**Worked example: the biaxial strain in the (001) plane at which ZnCd2S3 (I-4m2) reaches a given volume per atom**

The task is to find the biaxial strain in the (001) plane at which ZnCd2S3 (I-4m2) has a volume per atom of 23.677 Å³, within 0.040 Å³. Each trial is an AM05 calculation in SIESTA 5.4.2. It should be borne in mind that the computations are limited to -3, -1.5, 0, +1.5 and +3 %.

At 0 % the calculation gives 23.361 Å³. As the current value is too low and stretching a crystal usually gives it more volume, the search moves to +3 %. This gives 23.801 Å³. From a linear estimate, about +2.2 % should hit the target. The closest available setting is +1.5 %, and its result is 23.595 Å³. No available setting meets the tolerance. The target, 23.677 Å³, falls between the results at the neighbouring settings +1.5 % and +3 %, and the nearer of them is +1.5 %, giving 23.595 Å³. Interpolating linearly between the two, we would reach the target at roughly +2.1 %.